The question was which of 8 zirconium vacancies has a defect formation energy of 14.919 eV, within 0.400 eV. We calculated the defect formation energy for one candidate at a time with r2SCAN+rVV10 in the unnamed code.

Each candidate's outward shift of the neighbours had been calculated earlier. These values are given below.

\begin{tabular}{lrrr}
\hline
candidate & crystal structure & defect & mean outward shift of neighbours (Å) \\
\hline
Zr4HfC2N3 & R3m & Zr vacancy (site 1 of 4), cell of 29 atoms & 0.11 \\
ZrSnS4 & P2/m & Zr vacancy, cell of 23 atoms & -0.22 \\
ZrMoTe4 & P2\_1/m & Zr vacancy, cell of 23 atoms & -0.07 \\
Zr4Te3Se3S2 & P3m1 & Zr vacancy (site 1 of 4), cell of 47 atoms & 0.01 \\
ZrO2 & P4\_2/nmc & Zr vacancy, cell of 23 atoms & 0.09 \\
ZrPtTeS3 & P3m1 & Zr vacancy, cell of 23 atoms & 0.08 \\
ZrHf3O8 & P-42m & Zr vacancy, cell of 47 atoms & 0.24 \\
Ba2ZrTiO6 & Fm-3m & Zr vacancy, cell of 39 atoms & 0.11 \\
\hline
\end{tabular}

The choice followed earlier results for zirconium vacancies, in which a larger outward shift of the neighbours was mostly accompanied by a higher defect formation energy.

The search began with the Zr vacancy in ZrO2. Its defect formation energy was 5.738 eV.

The result fell short of the target, so we went to the Zr vacancy in ZrHf3O8, whose outward shift of the neighbours of 0.24 Å is larger. It gave 15.085 eV.

This crystal met 14.919 eV, which ended the search after two runs.